Using PBE+D3(BJ) in GPAW, I searched for the number of layers at which the calculated band gap of HfS2 (CdI2 type) equals 0.997 eV to within 0.010 eV. Calculations can be carried out only at the following settings: 1, 2, 3 and 5 layers.

The first run, at 3 layers, gave 1.091 eV. The result is too high, but one point cannot show the direction of change, so I added a run at 5 layers. This gave 0.999 eV. With this value inside the tolerance, I stopped the search after two runs in total.